Which of 14 crystals that contain indium has a formation energy of −0.923 eV/atom, within 0.040 eV/atom? The formation energy is calculated for one candidate at a time, with MACE-MPA-0 in MACE.

Earlier calculations give the mean nearest-neighbour distance of each candidate. The table lists these values.

```
candidate    structure  mean nearest-neighbour distance (Å)
In3SbTe2          Immm                                 3.07
InAgO2        P6_3/mmc                                 2.15
Al4Ga3InN8         P-4                                 1.93
YIn3N4            R-3m                                 2.37
YAl4InN6            Cm                                 1.96
Al2GaIn4As7        R3m                                 2.56
AlIn3As4            Pm                                 2.58
SrGaIn            Pnma                                 3.00
ZrInNi2       P6_3/mmc                                 2.60
AlGaIn2P4         Pmm2                                 2.45
InBiO3             R3c                                 2.18
Al5InP4N2           Pm                                 2.13
Sc2GaInN4         P3m1                                 2.06
In5Cu6Ag          P3m1                                 2.66
```

We choose candidates using a trend in earlier results for crystals that contain indium. In these, the formation energy is mostly higher when the mean nearest-neighbour distance is larger.

The first candidate is Al2GaIn4As7. Its formation energy comes out at −0.297 eV/atom.

Too high. A crystal with a smaller mean nearest-neighbour distance is next. Al5InP4N2 has 2.13 Å and gives −0.601 eV/atom.

The result is above the target. The next choice is Al4Ga3InN8, with a smaller mean nearest-neighbour distance of 1.93 Å. It gives −0.902 eV/atom.

This crystal meets the target. The search took three runs.